Screening films that contain lead for a chosen ionisation energy

I go through 8 films that contain lead one by one, calculating the ionisation energy with HSE03 in VASP, until one is within 0.020 eV of 4.415 eV. I did not relax the structures with the method used for these numbers. They were relaxed with PBEsol first. I collect the band gap of each candidate from earlier calculations in the table below.

```
candidate          crystal structure    film  band gap (eV)
Pb5TeSe2S2(11-20)               R-3m   8.6 Å          1.483
Cd2SnPb2S5(11-20)                R3m   8.0 Å          1.844
Pb4SeS3(11-20)                  R-3m   8.4 Å          1.652
CdPbSeS(11-20)                   R3m   4.1 Å          2.463
PbSe(001)                  rock salt   9.2 Å          1.080
Pb2TeS(110)                   P4/mmm   9.4 Å          0.512
Pb3SeS2(10-10)                 P-3m1  14.6 Å          1.111
PbTe(001)                  rock salt   9.6 Å          1.062
```

Earlier results for films that contain lead show that those with a larger band gap mostly have a higher ionisation energy. I use this to choose the next candidate.

First candidate: PbSe(001). Its ionisation energy comes out as 4.618 eV. Too high. I switch to a smaller band gap, choosing Pb2TeS(110) at 0.512 eV: 4.402 eV. This is the crystal I was looking for, and the search ends after two runs.